Target: a static permittivity of 14.7 for SnS2 (CdI2 type), within 0.1. Setting varied: biaxial strain in the (0001) plane. Method: PBE+D3(BJ) in VASP 6.6.1. Values are available at -2.4, -1.6, -0.8 and 0 %. Other settings have no entries.

We start at 0 %. This gives 15.4.

The first result, from an end setting, was too high. Settings on one side are all that is left. We try -0.8 % next. The result is 15.0.

Drawing a straight line through the last two results puts the target near -1.40 %. The closest setting we can use is -1.6 %. The result is 14.7.

The result is within the tolerance, so no further run is needed.